The task is to find, among 10 crystals that contain indium, one with a Debye temperature of 224.02 K, within 6.00 K. Candidates are calculated one by one with PBE+D3(BJ) in CP2K 2026.2. We start from known values. Earlier calculations give the following volume per atom for the candidates:

```
candidate     structure  volume per atom (Å³)
AlInAs2           P-4m2                25.581
InP            wurtzite                25.789
In3As2N           I-4m2                23.898
In4SbP3           I-42m                27.922
AlGaIn2Sb4        I-42m                32.144
InN            wurtzite                15.946
InBi        zinc blende                38.979
AlInS3         P6_3/mmc                20.533
InBAs2            P-4m2                20.394
InN         zinc blende                15.975
```

In crystals that contain indium, the Debye temperature is mostly lower where the volume per atom is larger. Earlier results show this, and we use it to choose.

The first candidate is AlGaIn2Sb4 (I-42m). Its Debye temperature comes out at 216.12 K. Since the result is too low, the next candidate has a smaller volume per atom. This is InP, with 25.789 Å³. Its result: 288.72 K. Too high. Next comes a crystal with a larger volume per atom, In4SbP3 (27.922 Å³). Result: 255.79 K. The search ends without a match. The results so far and the search rule place the wanted volume per atom between 27.922 Å³ and 32.144 Å³. No untried candidate has a volume per atom in that range. The closest result was that of AlGaIn2Sb4 (I-42m), at 216.12 K.